## Which of the crystals of three elements has the wanted mean nearest-neighbour distance

The question is which of 10 crystals of three elements has a mean nearest-neighbour distance of 2.0422 Å, within 0.0300 Å. I calculate the mean nearest-neighbour distance with RPBE in SIESTA, one candidate at a time.

For each candidate, the mean atomic mass is already known. The table gives it.

| candidate | mean atomic mass (u) |
|---|---|
| AuBS2 (I-42d) | 67.97 |
| FeNiPt2 (P4/mmm) | 126.17 |
| Al2PN (P3m1) | 24.74 |
| ZrNiGe2 (Pmn2_1) | 73.79 |
| Zr3HfN4 (P-3m1) | 63.52 |
| CoAg2O2 (R-3m) | 61.33 |
| Zr2GeO6 (C2) | 39.01 |
| CdZnS2 (P-4m2) | 60.48 |
| Ru2BSb (P2_1) | 83.68 |
| K2SnBr6 (Fm-3m) | 75.15 |

The choice follows a trend from earlier results for crystals of three elements: a higher mean atomic mass mostly comes with a larger mean nearest-neighbour distance.

My first calculation is for CdZnS2 and gives 2.4682 Å.

That is too high, so I take a crystal with a lower mean atomic mass next: Al2PN, whose mean atomic mass is 24.74 u. It gives 2.0515 Å.

This lies within the tolerance, so the search ends with this crystal after two runs.